### Finding the pressure that gives Ga (Cmce) a chosen minimum optical phonon frequency

For Ga (Cmce), we search for the pressure that brings the minimum optical phonon frequency to 71.4 cm⁻¹, accepting any result within 0.6 cm⁻¹. All runs use PBE in GPAW. Runs are available at 0, 2, 4 and 8 GPa and at no other settings.

We begin at 8 GPa and obtain 84.2 cm⁻¹. With the first run at a limit of the range and its value too high, the remaining choices all lie on one side. The run at 2 GPa yields 74.4 cm⁻¹. Drawing a straight line through the last two points puts the target near 0.2 GPa. We run the closest available setting, 0 GPa, and obtain 71.5 cm⁻¹. This is within the tolerance, so the search is complete.